# Which of the crystals that contain potassium meets a target minimum direct gap

We look for the crystal among 13 crystals that contain potassium whose minimum direct gap is 2.397 eV, within 0.200 eV, and calculate the minimum direct gap of one candidate at a time with PBEsol in PySCF 2.15.1. A prior relaxation with r2SCAN supplies the crystal structures for these calculations.

The following table gives the known mean atomic mass of all candidates.

```
candidate,structure,mean atomic mass (u)
K2SnPbCl6,P4/mmm,61.68
KNbS3,R3m,45.64
K2Te,antifluorite,68.60
KNbO3,R3m,36.00
KCdF3,cubic perovskite,41.70
KIrS2,P-3m1,73.86
KInS2,R-3m,54.51
KZnF3,cubic perovskite,32.29
K2SnCl6,Fm-3m,45.51
K2AgI3,P-3m1,94.46
K2SnPbF6,P4/mmm,51.81
K2CuSb,Cmcm,65.88
KCl,rock salt,37.27
```

For crystals that contain potassium, earlier results link a higher mean atomic mass to a smaller minimum direct gap in most cases, and the search relies on this link. A calculation for KNbO3, the first candidate, yields 3.171 eV. Since the value is too high, the search moves to K2SnCl6, whose mean atomic mass is higher at 45.51 u. Its result is 2.318 eV. This meets the target of 2.397 eV, so this crystal is the one sought.